Using MACE-MPA-0 in MACE, we calculate the Young's modulus of 13 crystals of four elements one by one until we find a value within 10.00 GPa of 235.41 GPa.

From earlier calculations, the volume per atom of each candidate is already known:

```
candidate            volume per atom (Å³)
Sc2Hf3PC4 (R3m)                    13.707
ZrHfCo4Si4 (Cmmm)                  13.530
TiNbW2C4 (Pmm2)                    10.690
La2AlFeO6 (Fm-3m)                  11.624
V2CoNiSi2 (P-4m2)                  13.664
Zr2VCN2 (Imm2)                     11.428
Li2TaNbO6 (R-3)                    11.025
Ti3Ta3Al2C4 (P-3m1)                12.918
SrNb2SnO6 (P4/mmm)                 13.703
Mg2CdSnS4 (P4/mmm)                 20.762
LuYSi2O7 (C2/m)                    13.071
Bi2Sb2Te3Se3 (Pm)                  32.303
Sr2TiRuO6 (P4/mbm)                 12.409
```

We rely on a trend seen earlier for crystals of four elements: where the volume per atom is larger, the Young's modulus is mostly lower. This helps decide which candidate comes next. Run 1: Sr2TiRuO6, giving 174.56 GPa. To bring the value up toward the target, we try a smaller volume per atom. TiNbW2C4, at 10.690 Å³, gives 370.82 GPa. According to a straight line through the two most recent results, the target corresponds to a volume per atom of about 11.876 Å³. The candidate closest to this value is La2AlFeO6, with 11.624 Å³, and it produces 243.41 GPa. This crystal meets the target of 235.41 GPa within the tolerance, so it is the one we were looking for, found after three runs.